**Finding a target shear modulus among crystals that contain tantalum**

We look for a crystal with a shear modulus of 168.78 GPa within 7.00 GPa among 11 crystals that contain tantalum. Each candidate gets its own PET-MAD-S 1.6 calculation in UPET.

From earlier calculations we already know the formation energy of every candidate. The table collects these values.

```
candidate  structure  formation energy (eV/atom)
Hf2TaC3       I4/mmm                      -1.009
TaVCN             Cm                      -0.890
HfTa2NbC4        R3m                      -0.840
TaNbAs2           Pc                      -0.708
TiTa5C6         Cmmm                      -0.811
ZrTaSi2         R-3m                      -0.440
TaV2N3         P-6m2                      -1.343
TaReSi4         C2/m                      -0.353
TaV2B6          R-3m                      -0.762
TaNb3Ru4        Cmmm                      -0.349
Ta5VC6          Pmmm                      -0.704
```

Earlier results on crystals that contain tantalum guide the search. In that group, crystals whose formation energy is higher mostly have a lower shear modulus.

A first calculation for ZrTaSi2 yields 54.79 GPa.

Since the value is too low, we choose Hf2TaC3, with a lower formation energy of -1.009 eV/atom, and obtain 164.58 GPa.

This meets the target 168.78 GPa, so this crystal is the one we look for. The search ends after two runs.